### Searching sheets that contain oxygen for a target net spin moment per atom

Target: net spin moment per atom of 0.7 μB ± 0.1 μB among 8 sheets that contain oxygen. Candidates are calculated one by one with PBEsol in the unnamed code. Earlier calculations give the mean nearest-neighbour distance of each candidate:

| candidate | mean nearest-neighbour distance (Å) |
|---|---|
| CrIO | 2.20 |
| Cr2BrClO2 | 2.10 |
| CrClO | 2.08 |
| CrBrO | 2.13 |
| NiPO3 | 1.67 |
| VClO | 2.08 |
| FeNiO4 | 1.86 |
| NiCuO4 | 1.85 |

The choice of candidates follows a trend seen earlier for sheets that contain oxygen. Those with a larger mean nearest-neighbour distance mostly have a larger net spin moment per atom.

1. The search starts at CrIO, which gives a net spin moment per atom of 1.0 μB.
2. To bring the value down, VClO is chosen for its smaller mean nearest-neighbour distance (2.08 Å). Result: 0.7 μB.

The result is close enough to 0.7 μB, and the search ends with this crystal.